### Crystals of space group P2/m: screening by band gap

This entry searches 15 crystals of space group P2/m for a band gap of 0.93 eV, allowing a deviation of 0.10 eV. Each candidate is calculated separately with PBE+D3 in CP2K.

For each of the candidates, the volume per atom is already known from previous calculations and is shown below.

```
candidate   volume per atom (Å³)
GeSn3S8                   22.473
GaAgH4O4                   9.416
BiSbTe3                   34.101
Al5In                     17.873
GaCuH4O4                   8.802
BaSrAs4O12                13.714
Al5Cd                     17.186
NaGaH4O4                   9.163
LiAg2                     15.684
Si2GeSnO8                  9.479
Al5Ag                     16.167
AlGaCu2O4                 10.709
LiGaSeS                   17.788
Ca4SnPbO8                 13.803
LiGaH4O4                   7.829
```

Within crystals of space group P2/m, earlier calculations show that a smaller band gap mostly accompanies a larger volume per atom. Candidates are chosen with this in mind.

Starting with LiGaH4O4, one obtains a band gap of 3.15 eV.

Since the value is too high, GeSn3S8 is calculated next, its volume per atom (22.473 Å³) being larger. The result is 0.84 eV.

Since this result is within the tolerance, the crystal in question is the one looked for.